### A target mean nearest-neighbour distance among crystals that contain lanthanum

This search goes through 10 crystals that contain lanthanum for a mean nearest-neighbour distance of 1.90 Å, within 0.05 Å. PBE calculations in SIESTA 5.4.2 treat one candidate at a time. The mean atomic mass of each candidate is already known:

| candidate | mean atomic mass (u) |
|---|---|
| LaAsO4 (Cmc2_1) | 46.30 |
| LaCuO2 (R-3m) | 58.61 |
| LaPd2Ge2 (I4/mmm) | 99.40 |
| La2Au3Sb (Pmm2) | 165.08 |
| LaPd (Cmcm) | 122.66 |
| LaSiGe (I-4m2) | 79.88 |
| SrCa4La3 (Im-3m) | 83.08 |
| LaLuTa2O8 (P2) | 66.98 |
| LaSb (rock salt) | 130.34 |
| La2TiZnO6 (R-3) | 48.71 |

Earlier results for crystals that contain lanthanum suggest that a higher mean atomic mass usually comes with a larger mean nearest-neighbour distance. The search uses this.

The first candidate is LaLuTa2O8, with a mean nearest-neighbour distance of 2.00 Å. Above the target. LaCuO2 has a lower mean atomic mass, 58.61 u, and gives 1.99 Å. That is too high, so the next candidate has a lower mean atomic mass: La2TiZnO6, at 48.71 u. It gives 2.07 Å. Contrary to the guide, La2TiZnO6 moves the result away from the target. Other factors besides the mean atomic mass matter here. The search continues. Since the value is too high, LaAsO4 is tried next for its lower mean atomic mass of 46.30 u. It gives 1.93 Å. The result lies within the tolerance, so this is the crystal being sought.